**Finding the strain along [001] under uniaxial stress that gives ReO3 (ReO3 type) a target mean nearest-neighbour distance**

Using r2SCAN in VASP, the strain along [001] under uniaxial stress was adjusted from run to run to bring the mean nearest-neighbour distance of ReO3 (ReO3 type) to 1.8862 Å, within 0.0008 Å. The available settings are limited to -1, 0, +1 and +2 %.

A first calculation at 0 % returns 1.8827 Å.

The current value is too low, and stretching a crystal usually moves its atoms apart. The search therefore continued with +1 %, which produced 1.8862 Å. The value is accepted, being within the tolerance, and the search ends.